Selection from crystals of space group R-3m that contain oxygen by band gap

The search covers 9 crystals of space group R-3m that contain oxygen, with the aim of finding a band gap of 2.3 eV (tolerance 0.1 eV). Candidates were calculated one after another with SCAN in GPAW. For all candidates, the mean atomic mass is already known and is given in the following table.

```
candidate,mean atomic mass (u)
SrCaO2,40
Zr3SiO8,36
Rb2Sn2O3,65
RbKSn2O3,59
LiNiO2,24
NaCoO2,28
Li3FeNi3O8,25
Li3Ni3RuO8,28
BaHgO2,92
```

For crystals of space group R-3m that contain oxygen, earlier results indicate that the band gap tends to be larger when the mean atomic mass is higher. This was used to select the next candidate.

The search starts with Zr3SiO8, which gives 3.1 eV. This is above the target, so a crystal with a lower mean atomic mass was chosen next: Li3FeNi3O8, whose mean atomic mass is 25 u. It gives 0.0 eV. The value lies below the target. NaCoO2, whose mean atomic mass is higher at 28 u, was calculated next and gives 2.3 eV. This crystal meets the criterion, and the search stops here.